## Choosing the biaxial strain in the (0001) plane for a desired strain normal to the plane in WSe2 (P6_3/mmc)

Using PBE+D3(BJ) as run in GPAW, calculations are performed for WSe2 (P6_3/mmc) at several values of the biaxial strain in the (0001) plane until its strain normal to the plane lies within 0.1 % of -0.5 %. Runs can be carried out only at -2.4, -1.2, +1.2 and +2.4 %, so the answer has to be found among these settings.

At -1.2 %, the first run gives a value of 0.5 %. A crystal that is stretched in a plane usually gets thinner across it, as is known from physics. With the current value too high, this fixes the side on which the next setting lies, and +2.4 % was therefore run. Its result was -0.9 %. A straight line through the last two results reaches the target at about +1.4 %. The nearest available setting is +1.2 %, which gives -0.5 %. This is close enough to the target to end the search, which took three runs in total.